### Tuning the uniaxial stress of W2MoSe2S4 (P3m1) by changing the strain along [0001] under uniaxial stress

The task was to find the strain along [0001] under uniaxial stress that brought the uniaxial stress of W2MoSe2S4 (P3m1) to -1.1 GPa, within 0.1 GPa. Each run was a PET-OMat-S+D3(BJ) calculation done in UPET. We could only run calculations at -2, -1, +1 and +2 %, so we limited the search to these settings.

We began with a run at -1 %, which gave -0.5 GPa. At this point the value was too high. We knew that more stretching needs more tensile stress, so we chose -2 % as the next setting, on the side that this pointed to. It gave -1.1 GPa. The value lay within the tolerance, and the search was complete after two runs.